Task: find the biaxial strain in the (001) plane at which the mean nearest-neighbour distance of MgZn3O4 (I-42m) reaches 1.9760 Å, within 0.0006 Å. Calculations with PBEsol in Quantum ESPRESSO answer this. Runs are possible only at -1.2, 0, +1.2 and +2.4 %.

Starting at 0 % yields 1.9685 Å. Current value: too low. It is known that stretching a crystal usually moves its atoms apart. Accordingly, +2.4 % comes next and gives 1.9757 Å. This lies within the tolerance. Done in two runs.